Problem: which of 12 crystals of space group Fd-3m has a band gap of 4.71 eV, within 0.10 eV? I calculate the band gap with HSE06@PBE in GPAW, one candidate at a time. Before these calculations, I relaxed the crystal structures with PBEsol. For every candidate the mean atomic mass is known beforehand:

```
candidate,mean atomic mass (u)
Y2Ge2O7,39.6
Nb2Cd2O7,47.5
Ca2Ta2O7,50.4
La2Pt2O7,70.9
SrCaF4,33.9
Hf3N4,84.5
Ge3N4,39.1
CsAlSe2,79.5
Sn2Sb2O7,53.9
SnO2,50.2
Si3N4,20.0
Ca2Nb2O7,34.4
```

In earlier results for crystals of space group Fd-3m, the band gap is mostly smaller when the mean atomic mass is higher. This tells me which candidate to try. First I calculate SnO2: 3.50 eV. The result is below the target. Next I try Ge3N4, whose mean atomic mass is lower (39.1 u), and obtain 3.34 eV. The result for Ge3N4 moved away from the target, against the rule of thumb. So the mean atomic mass is not all that counts, and I continue the search. To bring the value up I need a lower mean atomic mass, so I calculate Si3N4 (20.0 u) and find 4.73 eV. This crystal meets the requirement, and the search ends.